In this exercise, the minimum direct gap of 11 crystals that contain aluminium is calculated one at a time with LDA in GPAW 26.7.0 until one comes within 0.07 eV of 2.94 eV. The table below lists the mean nearest-neighbour distance of every candidate, taken from earlier calculations.

| candidate | mean nearest-neighbour distance (Å) |
|---|---|
| Al4Bi2SbAs (P-42m) | 2.57 |
| Al2BP3 (P3m1) | 2.15 |
| ScAlN2 (P-4m2) | 1.95 |
| LuScAl2O6 (I-42m) | 1.91 |
| AlGa3O6 (R3) | 1.91 |
| Al2Ga2AsP3 (Pm) | 2.36 |
| Al2GaAs2P (Imm2) | 2.38 |
| Al4AsP3 (Pmm2) | 2.36 |
| ZnAl2Se4 (I-4) | 2.39 |
| AlCuO2 (P6_3/mmc) | 1.85 |
| Al4AsP3 (Amm2) | 2.36 |

In earlier results for crystals that contain aluminium, crystals with a larger mean nearest-neighbour distance mostly show a smaller minimum direct gap. That is the rule used here to select candidates. The search begins with Al4AsP3 (Pmm2), whose minimum direct gap is 1.30 eV. With the value below the target, LuScAl2O6 is chosen for its smaller mean nearest-neighbour distance of 1.91 Å. It yields 2.97 eV. Here the search ends, since this is the crystal we wanted.